## Which pressure gives GePbAsP (R3m) the lattice parameter a we want

So for GePbAsP (R3m), we're looking for the pressure where the lattice parameter a comes out at 3.797 Å, within 0.010 Å. The runs are PBE+D3(BJ), done in VASP. The choices are 0, 2, 4 and 8 GPa. Those are the only settings we can run.

At 0 GPa, the result is 3.927 Å. That's our starting point. The last value was too high. We know pressure usually shortens the lattice parameters. That tells us the side to search. 2 GPa is next, and it gives 3.863 Å. A linear estimate from the last two runs says about 4.1 GPa. Closest available is 4 GPa. It gives 3.799 Å. This one is within the tolerance. So we are finished. It took three runs.